**Screening crystals of three elements for a target estimated Vickers hardness**

Question: which of 12 crystals of three elements reaches an estimated Vickers hardness of 5.87 GPa, to within 0.30 GPa? Candidates are run one after another with PBE in the unnamed plane-wave code.

From earlier calculations, the candidates have the following values of bulk modulus:

| candidate | structure | bulk modulus (GPa) |
|---|---|---|
| GaInN2 | Cm | 142 |
| In4PN3 | P-43m | 98 |
| GaBP2 | P3m1 | 103 |
| GaAlN2 | P3m1 | 184 |
| Ga7Sb3P4 | R3 | 60 |
| Ga7Sb3As4 | R3 | 52 |
| Ga2AsP | R3m | 68 |
| Al3As2P | I-4m2 | 72 |
| AlGa4P5 | I-4m2 | 78 |
| Ga5In3N8 | P3m1 | 146 |
| Si4GeSn | P3m1 | 70 |
| GaInAs2 | P-4m2 | 54 |

Since earlier results for crystals of three elements show a higher bulk modulus mostly going with a higher estimated Vickers hardness, the search follows that pattern when choosing candidates.

1. We start with Al3As2P, which gives 6.37 GPa.
2. That is too high, so next comes a crystal with a lower bulk modulus: Ga2AsP, at 68 GPa. It gives 6.90 GPa.
3. The rule of thumb fails for Ga2AsP, whose result is further from the target. So the bulk modulus alone isn't enough, and the search continues. Since that is too high, we pick Ga7Sb3As4, whose bulk modulus is lower at 52 GPa. Its result is 4.95 GPa.
4. A linear estimate from the last two results points to a bulk modulus of about 60 GPa. The closest remaining candidate is Ga7Sb3P4, at 60 GPa, and it gives 6.03 GPa.

This crystal is the one we were after, and the search ends.